Find, with r2SCAN+D3(BJ) in the unnamed plane-wave code, the share of Ni replaced by Pt that gives NiSe2 (CdI2 type) a density of states near the Fermi level of 0.40 states/eV per atom within 0.01 states/eV per atom. Runs can be made at 0, 33.3, 66.7 and 100 % only.

First, at 0 %, the result is 0.43 states/eV per atom.
With the extreme setting the value is too high, which leaves settings on one side only. 33.3 % comes next and gives 0.39 states/eV per atom.
The target of 0.40 states/eV per atom is met within the tolerance, and the search stops here.